The question is which share of Te replaced by Se gives Li2AlGaTe4 (Pc) a density of 4.38 g/cm³, to within 0.03 g/cm³. I answered it with PBEsol calculations in GPAW. Runs are only available at 0, 37.5, 50, 75 and 100 %.

First run at 100 %, result 3.82 g/cm³.
50 % comes next, because the first run sat at the limit of the settings and fell short, leaving only one side. It gives 4.16 g/cm³.
A straight line through the last two runs reaches the target at about 18 %. The nearest available setting is 0 %, which gives 4.37 g/cm³.
Close enough to 4.38 g/cm³, so that ends the search after three runs.